r2SCAN calculations in the unnamed code are used to find the share of Bi replaced by Sb at which the density of PtBi2 (Pa-3) equals 11.7 g/cm³ to within 0.1 g/cm³. Runs are available at 0, 12.5, 62.5, 87.5 and 100 % and at no other settings.

The search opens with a run at 0 %, which gives 13.1 g/cm³. With the first run at a limit of the range and its value too high, the remaining choices all lie on one side. The run at 12.5 % yields 12.8 g/cm³.

The linear estimate from the last two runs is about 58 %. The nearest setting we can use is 62.5 %, and it gives 11.6 g/cm³. With this result inside the tolerance, we stop after three runs.